The question is at which pressure the density of ScGaN2 (R-3m) reaches 5.981 g/cm³, within 0.020 g/cm³. Calculations with PBEsol in Quantum ESPRESSO 7.5 answer it. Calculations are available only at 0, 4, 8 and 16 GPa, so the answer must be chosen from these settings.

At 0 GPa, the starting point, the result is 5.770 g/cm³. Because pressure raises the density, a value that is too low calls for a move to 4 GPa. That setting gives 5.872 g/cm³. From a linear estimate based on the last two runs, the target should lie near 8.3 GPa. The run at 8 GPa, the nearest available setting, gives 5.968 g/cm³. This agrees with the target of 5.981 g/cm³ within the tolerance, so the search ends after three runs.